For SrAl2Si2 (P-3m1), the lattice parameter a is to be brought to 4.160 Å, within 0.005 Å, by choosing the pressure. Calculations with r2SCAN in VASP at different settings settle the question. Here the available settings are 0, 1.5, 3 and 6 GPa, and results exist for no others.

A first calculation at 0 GPa yields 4.187 Å. We know that pressure usually shortens the lattice parameters. With the value so far too high, this tells us to continue with 1.5 GPa, and that run yields 4.161 Å. With this result inside the tolerance, the search is finished.